# Screening crystals of space group P4/mbm by maximum zone-centre phonon frequency without LO shift

Which of 10 crystals of space group P4/mbm gives a maximum zone-centre phonon frequency without LO shift of 178.5 cm⁻¹? We accept results within 20.0 cm⁻¹. Calculations use SevenNet-l3i5 in SevenNet, one candidate at a time.

For each candidate, the mean nearest-neighbour distance is known from earlier calculations. The table lists these values.

```
candidate,mean nearest-neighbour distance (Å)
Th3Si2,2.87
Ca3In2,3.33
Sr2ZrSnO6,2.20
Th3Pb2,3.27
K3CrF7,2.19
Cr3B2,2.06
Ca3Ag2,3.14
Ca3Hg2,3.24
K3SiBr7,2.83
GeSeS,2.46
```

The choice is guided by earlier results for crystals of space group P4/mbm. They show that a larger mean nearest-neighbour distance mostly comes with a lower maximum zone-centre phonon frequency without LO shift.

We start with Th3Si2. The result is 310.4 cm⁻¹.

Since the value is too high, we look for a larger mean nearest-neighbour distance. Ca3Ag2 has 3.14 Å. It gives 171.9 cm⁻¹.

The result is close enough to the target. So this crystal is the one we wanted.